### Choosing the thickness of a film with (11-20) faces for a set minimum direct gap in Zn2AsBr (R3m)

This search looks for the thickness of a film with (11-20) faces that gives Zn2AsBr (R3m) a minimum direct gap of 2.538 eV ± 0.090 eV. The runs are made with LDA in GPAW. Runs are possible only at 4, 6.1, 8.1 and 10.1 Å.

The first run, at 6.1 Å, gives 1.379 eV.

The value is too low. A single run gives no direction, so the next try is at 10.1 Å. The result is 0.690 eV.

The value moved away from the target, so the direction was wrong. A run on the other side, at 4 Å, gives 2.580 eV.

This matches the target of 2.538 eV within the tolerance. The search stops here.